Using UPET with PET-OMat-S+D3(BJ), we calculate the formation energy of 9 crystals of space group P3m1 that contain tellurium, one at a time, until one reaches -0.2998 eV/atom within 0.0100 eV/atom.

The table below lists the volume per atom for every candidate, taken from earlier calculations.

| candidate | volume per atom (Å³) |
|---|---|
| Ga4Te3Se | 28.58 |
| In2TeS | 30.48 |
| MgZnTe2 | 30.64 |
| GaInTe2 | 32.37 |
| Zn3TeSeS | 23.35 |
| Cd3TeS2 | 28.14 |
| In2TeSe | 32.16 |
| Al2TeSe | 27.34 |
| Ga4TeSe2S | 24.97 |

In earlier results for crystals of space group P3m1 that contain tellurium, candidates with a larger volume per atom were mostly those with a higher formation energy. This informs which one we try next.

Our first calculation, for Cd3TeS2, yields -0.5346 eV/atom.

The value is too low, and GaInTe2, having a larger volume per atom of 32.37 Å³, is therefore examined. It gives -0.2863 eV/atom.

A straight line through the last two results puts the target at a volume per atom of about 32.14 Å³. The closest remaining candidate is In2TeSe (32.16 Å³), which gives -0.3704 eV/atom.

The search ends without a hit. Going by the results so far and the rule we followed, the volume per atom of the wanted crystal should lie between 32.16 Å³ and 32.37 Å³. None of the untried candidates meets this. For reference, the nearest result was -0.2863 eV/atom, for GaInTe2.